# Which of the crystals of space group P4/mmm has the required effective hole mass

We look among 12 crystals of space group P4/mmm for one with an effective hole mass of 0.402 mₑ, to within 0.050 mₑ. Each candidate is calculated separately with mBJ in VASP 6.6.1. Before these calculations, all structures had been relaxed with PBE. Earlier calculations give the following values of minimum direct gap for the candidates:

```
candidate   minimum direct gap (eV)
TaInSn2O6                     2.610
Li4PbSe2I2                    1.447
Y2ScAlO6                      3.509
ScTaSn2O6                     2.457
TaAlSn2O6                     1.914
NbGaPb2O6                     1.799
Ti2SnPbO6                     1.688
LiMg6AlO8                     5.823
TiSiPb2O6                     1.882
Na2CaIN                       1.354
YSc2GaN4                      1.256
Ba3HfSn2O9                    3.058
```

Earlier results for crystals of space group P4/mmm show that those with a larger minimum direct gap mostly have a larger effective hole mass. We use this to guide the choice of the next candidate.

The first candidate is Ti2SnPbO6, and its effective hole mass comes out at 0.521 mₑ.

To bring the value down toward the target, we try a smaller minimum direct gap. Na2CaIN, at 1.354 eV, gives 0.793 mₑ.

The rule of thumb failed for Na2CaIN, whose result moved away from the target. Minimum direct gap is only part of the picture, and the search goes on. Since the value is too high, the next choice is YSc2GaN4, whose minimum direct gap of 1.256 eV is smaller. It yields 0.423 mₑ.

This crystal meets the target of 0.402 mₑ within the tolerance, so it is the one we were looking for, found after three runs.